Which of 9 crystals that contain ruthenium has a density of states near the Fermi level of 0.35 states/eV per atom, within 0.02 states/eV per atom? We calculate the density of states near the Fermi level of one candidate at a time with PBE in CP2K 2026.2.

The search can draw on the mean atomic mass, known for all candidates and listed below.

\begin{tabular}{lrr}
\hline
candidate & structure & mean atomic mass (u) \\
\hline
SrPtRu & Imma & 128 \\
Al3Cu2Ru & Fmm2 & 52 \\
TiNbAl3NiRu4 & Amm2 & 68 \\
YRu2ReSi2 & Cmmm & 89 \\
CoRu2W & P4/mmm & 111 \\
Ta2RuCN2 & Cm & 84 \\
Rh3Ru & P6\_3/mmc & 102 \\
Nb3V3Ru2 & R3m & 79 \\
Sr2TaRuO6 & C2/m & 55 \\
\hline
\end{tabular}

Earlier results for crystals that contain ruthenium show that those with a higher mean atomic mass mostly have a higher density of states near the Fermi level as well. This trend guides the choice of candidates.

The first candidate is Nb3V3Ru2, and its density of states near the Fermi level comes out at 0.66 states/eV per atom. To bring the value down, we try Sr2TaRuO6, with a mean atomic mass of 55 u, which is lower. It returns 0.34 states/eV per atom. That matches the target of 0.35 states/eV per atom, and the search ends after two runs.